# Finding the shear strain between [100] and [001] that gives TaCo3Ru3Mo (P-4m2) a chosen mean nearest-neighbour distance

At what shear strain between [100] and [001] does the mean nearest-neighbour distance of TaCo3Ru3Mo (P-4m2) come to 2.56 Å, within 0.01 Å? Calculations with LDA in SIESTA answer this. The available settings are limited to 0, +0.75, +1.5 and +2.25 %.

We start at +0.75 % and get 2.59 Å. Since the value is too high and one run shows no direction, we add a run at +1.5 %. It comes out at 2.58 Å. The step was in the right direction, so we keep going and run at +2.25 %. The result is 2.56 Å. The result is close enough to the target, so we are done after three runs.